**Screening sheets that contain titanium by minimum direct gap**

The question is which of 11 sheets that contain titanium has a minimum direct gap of 0.32 eV, within 0.05 eV. We calculate the minimum direct gap one candidate at a time with r2SCAN+D3(BJ) in VASP. Here is the mean nearest-neighbour distance of each candidate, taken from earlier calculations:

| candidate | form | mean nearest-neighbour distance (Å) |
|---|---|---|
| TiSn2Se3S3 | single layer | 2.5282 |
| Hf2TiS6 | single layer | 2.4762 |
| ZrTi2Sn2Se10 | single layer | 2.6096 |
| ZrHfTiS6 | single layer | 2.4695 |
| Zr2TiSe6 | single layer | 2.6189 |
| Hf4TiSe10 | 2 layers | 2.6276 |
| Hf4TiSnS12 | 2 layers | 2.5008 |
| ZrTiP2Cl2 | single layer | 2.4832 |
| TiPBr | single layer | 2.4948 |
| TiSn2S6 | single layer | 2.4989 |
| Hf2TiSe6 | 2 layers | 2.6056 |

For sheets that contain titanium, earlier results point to a trend: as the mean nearest-neighbour distance goes up, the minimum direct gap mostly goes down. So a larger mean nearest-neighbour distance suggests a smaller minimum direct gap, and we pick accordingly.

Starting with ZrHfTiS6, we get a minimum direct gap of 1.41 eV. Above target, so on to Hf2TiSe6, where the mean nearest-neighbour distance is larger (2.6056 Å). It gives 0.33 eV. This is the crystal we were looking for, so the search stops after two runs.